Here the pressure is varied until the mean nearest-neighbour distance of WMoP2I2 (P-6m2) comes to 2.593 Å, allowing 0.001 Å either way. Each run is a PBE+D3(BJ) calculation in VASP 6.6.1. Runs can be set up at 0, 2, 4, 6 and 8 GPa, but not at any setting other than these.

At 8 GPa the result is 2.581 Å. The value so far is too low. Since pressure usually brings the atoms closer together, the next setting to try is 6 GPa, which gives 2.588 Å. Drawing a straight line through the last two points puts the target near 4.6 GPa. I used 4 GPa, the closest available setting, and got 2.595 Å. The neighbouring settings 4 GPa and 6 GPa give results on either side of 2.593 Å, but both miss the tolerance, and there is nothing in between to try. The better of the two is 4 GPa, with 2.595 Å. Linear interpolation between them suggests the target would be reached at about 4.6 GPa.